Screening crystals that contain tungsten for a target maximum zone-centre phonon frequency without LO shift

This search looks among 11 crystals that contain tungsten for a maximum zone-centre phonon frequency without LO shift of 274.53 cm⁻¹ within 20.00 cm⁻¹. Candidates are taken one by one, and each is calculated with LDA in VASP. The following table collects the mean nearest-neighbour distance of the candidates, as obtained in earlier calculations.

| candidate | structure | mean nearest-neighbour distance (Å) |
|---|---|---|
| Ta3W | Fm-3m | 2.7902 |
| Al3W2 | I4/mmm | 2.6221 |
| NiW | P4/mmm | 2.6122 |
| TaW2 | I4/mmm | 2.7271 |
| Cs4WTeO6 | P3 | 2.2077 |
| RuW | P4/mmm | 2.7147 |
| Zn6WO8 | Fm-3m | 2.0720 |
| TiTaW2 | Cmm2 | 2.7006 |
| WSe3 | P4/mbm | 2.2920 |
| NiW3 | Fm-3m | 2.6500 |
| WO3 | ReO3 type | 1.8954 |

Among crystals that contain tungsten, a larger mean nearest-neighbour distance has mostly gone with a lower maximum zone-centre phonon frequency without LO shift in earlier results. This guides which candidate to try next.

The first candidate is NiW3, and its maximum zone-centre phonon frequency without LO shift comes out as 193.38 cm⁻¹. The result lies below the target, so we pick NiW, whose mean nearest-neighbour distance of 2.6122 Å is smaller. Its result is 229.84 cm⁻¹. This is too low, so we move to a crystal with a smaller mean nearest-neighbour distance: Cs4WTeO6, with 2.2077 Å. It gives 930.20 cm⁻¹. The result is too high. Going to a larger mean nearest-neighbour distance leads us to WSe3 (mean nearest-neighbour distance 2.2920 Å), with a result of 336.94 cm⁻¹. After four runs, we stop the search without having found the crystal we were looking for. The rule we followed, together with the values obtained so far, places the wanted mean nearest-neighbour distance between 2.2920 Å and 2.6122 Å. No candidate left on the list lies in that interval. The nearest value we obtained was 229.84 cm⁻¹, for NiW.